## Biaxial strain in the (110) plane that gives FeSi (P2_13) the wanted minimum direct gap

Calculations with HSE06 in VASP 6.6.1 are used to find a suitable biaxial strain in the (110) plane for FeSi (P2_13). The target is a minimum direct gap of 1.482 eV. The tolerance is 0.006 eV. Calculations are restricted to the settings -4.5, -3, -1.5 and 0 %.

A first calculation is made at 0 %. It returns 1.532 eV. The first run used the setting at one end of the range, and its value is too high. Only settings on one side of it remain. The next run uses -3 %. It gives 1.479 eV. This meets the tolerance. The workflow ends the search. From the runs, the setting for exactly 1.482 eV is estimated at about -2.83 % by interpolation.